### Strain normal to the plane of WSiC2 (P3m1) as a function of biaxial strain in the (10-10) plane

At what biaxial strain in the (10-10) plane does the strain normal to the plane of WSiC2 (P3m1) equal -1.834 % to within 0.200 %? This is determined by PET-MAD-S 1.6 calculations in UPET 0.3.1. Calculations are available only at the following settings: -2.4, -1.2, +1.2 and +2.4 %.

A first calculation at -1.2 % returns 0.982 %. The setting +1.2 % is chosen next, since the value so far is too high and a crystal that is stretched in a plane usually gets thinner across it. The calculation at +1.2 % gives -0.949 %. The linear estimate based on the last two runs is +2.3 %. At +2.4 %, the nearest setting available, the result is -1.706 %. The tolerance is met, and no further runs are needed. The search took three runs.

The table gives every run in order of execution.

| strain (%) | normal strain (%) |
|---|---|
| -1.2 | 0.982 |
| 1.2 | -0.949 |
| 2.4 | -1.706 |